### Finding the biaxial strain in the (001) plane at which Sr2CaF6 (Immm) reaches a target density

Target: a density of 3.935 g/cm³ for Sr2CaF6 (Immm), within 0.008 g/cm³. Setting to vary: biaxial strain in the (001) plane. Each value is calculated with PBEsol in the unnamed code. The setting is limited to a fixed set. It can take 0, +1.2, +2.4 and +3.6 %, and nothing in between.

The search begins at 0 %, where the value is 4.046 g/cm³.

We try +2.4 % next, because the value is too high and stretching a crystal usually lowers its density. The run gives 3.937 g/cm³. This is within the tolerance. The search ends after two runs.